### Selecting among single layers by ionisation energy

The question is which of 9 single layers has an ionisation energy of 6.24 eV, within 0.08 eV. The ionisation energy is calculated with r2SCAN+SOC in the unnamed code, for one candidate at a time.

Earlier calculations give the mean nearest-neighbour distance for every candidate. They are listed below.

```
candidate  mean nearest-neighbour distance (Å)
WMoTe4                                    2.73
TiSn3SeS7                                 2.50
PbSeO3                                    1.82
WMoS4                                     2.40
WTe2                                      2.73
SiF4                                      1.66
WS2                                       2.41
WMoSe4                                    2.53
WSeS                                      2.45
```

The choice is guided by earlier results. For single layers, those with a larger mean nearest-neighbour distance mostly show a lower ionisation energy.

The first candidate is WSeS. Its ionisation energy comes out as 5.34 eV. Since this is too low, WMoS4 is chosen next. Its mean nearest-neighbour distance, 2.40 Å, is smaller. It gives 5.92 eV. This lies below the target. A crystal with a smaller mean nearest-neighbour distance is tried next: PbSeO3, at 1.82 Å. The result is 6.24 eV. So this crystal meets the target of 6.24 eV. The search stops.